Using VASP with PBEsol, we search for the biaxial strain in the (0001) plane that brings the Drude plasma energy of Ga3Ni2 (P-3m1) to 5.545 eV within 0.005 eV. Only the settings -1, 0, +1 and +2 % are admissible for the calculations.

A first calculation at 0 % returns 5.535 eV. Too low, but a single point leaves the direction open, so a second run follows at +1 %. It yields 5.457 eV.

That step was in the wrong direction. A run on the opposite side, at −1 %, yields 5.548 eV. No further adjustment is required, as this result meets the tolerance.